Adjusting share of Ca replaced by Sr to reach a target mean nearest-neighbour distance in Ca (fcc)

This search looks for the share of Ca replaced by Sr that brings the mean nearest-neighbour distance of Ca (fcc) to 4.2583 Å within 0.0200 Å. All runs use PBE in CP2K 2026.2. For now, the runs are limited to the settings 0, 25, 50, 75 and 100 %.

A first run at 0 % comes out at 3.9055 Å. Too low at the extreme setting means the remaining settings are all on one side. The next run uses 50 % and returns 4.0746 Å. That step went the right way but not far enough, so the next run is at 75 %. It gives 4.1807 Å. The linear estimate through the last two points is about 93 %. At 100 %, the nearest setting available, the result is 4.2697 Å. That is close enough to 4.2583 Å, and the search stops after four runs.